## Finding the strain along [001] under uniaxial stress that gives Hf2Sn2SeS7 (Cm) a wanted volume per atom

At which strain along [001] under uniaxial stress does the volume per atom of Hf2Sn2SeS7 (Cm) reach 23.376 Å³, within 0.020 Å³? This is answered with PBEsol calculations in GPAW. Only the following settings can be run: 0, +1, +2 and +3 %.

Starting at 0 %, the value comes out as 23.140 Å³.
So far the result is too low. From physics we know that stretching a crystal usually gives it more volume. Following that, the next run is at +2 %, which gives 23.373 Å³.
The result falls within the tolerance. No further runs are needed.